For Al2CuRh (Heusler), the mean nearest-neighbour distance is to reach 2.571 Å, within 0.002 Å. The shear strain between [001] and [110] needed for this is found with MACE-MPA-0 calculations in MACE. The available runs are limited to 0, +1.12, +2.25 and +3.38 %.

The first run, at 0 %, gives 2.585 Å.
Too high a result at the end of the range leaves only one direction open. The first run gave such a result. The next run therefore uses +1.12 %. It yields 2.571 Å.
This meets the target of 2.571 Å within the tolerance. The search is complete.